## Finding the pressure that gives AlFe (CsCl type) a target mean nearest-neighbour distance

For AlFe (CsCl type), which pressure brings the mean nearest-neighbour distance to 2.4423 Å, within 0.0020 Å? Each trial is a PBE+D2 calculation in Quantum ESPRESSO. The available settings are 0, 2.5, 5 and 7.5 GPa. There are no runs at any other setting.

Starting point: 0 GPa, which gives 2.4644 Å.

We know that pressure usually brings the atoms closer together. With the current value too high, that points to 5 GPa, and the run there gives 2.4418 Å. This lies within the tolerance of the target, and the search is done.